The question is which of 12 crystals of space group P4/mmm has a maximum zone-centre phonon frequency without LO shift of 398.01 cm⁻¹, within 30.00 cm⁻¹. The maximum zone-centre phonon frequency without LO shift is calculated for one candidate at a time with PBEsol in VASP 6.6.1. The volume per atom of each candidate, known from earlier calculations, is listed in the table below.

```json
[
  {"candidate": "CoPdSn4", "volume per atom (Å³)": 20.6},
  {"candidate": "LiFePt2", "volume per atom (Å³)": 13.2},
  {"candidate": "AlCuAg2", "volume per atom (Å³)": 14.8},
  {"candidate": "TaAl2Rh", "volume per atom (Å³)": 15.0},
  {"candidate": "VWSi2Ge2", "volume per atom (Å³)": 13.8},
  {"candidate": "FeSi2", "volume per atom (Å³)": 12.2},
  {"candidate": "HfNbSi2", "volume per atom (Å³)": 17.5},
  {"candidate": "TiNbRu6", "volume per atom (Å³)": 14.0},
  {"candidate": "MgGaHC", "volume per atom (Å³)": 10.5},
  {"candidate": "MgAlHC", "volume per atom (Å³)": 9.9},
  {"candidate": "ZrHfSi2", "volume per atom (Å³)": 18.8},
  {"candidate": "MgInHC", "volume per atom (Å³)": 12.6}
]
```

Earlier results for crystals of space group P4/mmm show that those with a larger volume per atom mostly have a lower maximum zone-centre phonon frequency without LO shift. This was used to guide the choice of candidates.

The first candidate is CoPdSn4, for which 187.01 cm⁻¹ is obtained.

Since the value is too low, a smaller volume per atom is looked for. HfNbSi2 (17.5 Å³) is chosen and gives 388.86 cm⁻¹.

The search is complete at this point. The crystal sought is this one, found after two runs.